We search 16 crystals of two elements for one with a minimum direct gap of 2.326 eV to within 0.100 eV, computing each candidate in turn with RPBE in GPAW. The structures used here were obtained from an earlier relaxation with PBE+D3(BJ). Known values of mean atomic mass for the candidates are as follows.

```
candidate	structure	mean atomic mass (u)
Nb2O5	Pbam	38.0
WS2	P6_3/mmc	82.7
Bi2Se3	R-3m	131.0
ZrS2	CdI2 type	51.8
HfCl4	C2/c	64.1
WSe2	P6_3/mmc	113.9
SnSe2	CdI2 type	92.2
MoS2	P6_3/mmc	53.4
HfO2	CdI2 type	70.2
BiF5	I4/m	50.7
AsF5	I4/m	28.3
TiCl4	C2/c	37.9
Nb2O5	Pmmn	38.0
MoS2	R3m	53.4
ZrCl4	C2/c	46.6
HfS2	CdI2 type	80.9
```

The choice of the next candidate follows a trend seen in earlier results for crystals of two elements: a higher mean atomic mass mostly accompanies a smaller minimum direct gap. First, SnSe2 is calculated, yielding 0.934 eV. Too low: the next candidate needs a lower mean atomic mass. MoS2 (P6_3/mmc), at 53.4 u, yields 1.683 eV. The value is too low. Next comes Nb2O5 (Pmmn), with a lower mean atomic mass of 38.0 u, giving 2.980 eV. The last two results, joined by a straight line, point to a mean atomic mass of roughly 45.8 u. ZrCl4, with 46.6 u, is nearest among those left and returns 3.555 eV. Against expectation, the value for ZrCl4 moved away from the target, showing that mean atomic mass is not all that counts. To lower the result, the search moves to a higher mean atomic mass with ZrS2 (51.8 u), which gives 1.345 eV. Since the value lies below the target, we choose BiF5, a crystal with a lower mean atomic mass (50.7 u). It returns 2.350 eV. No further candidates need to be examined, since this crystal meets the tolerance.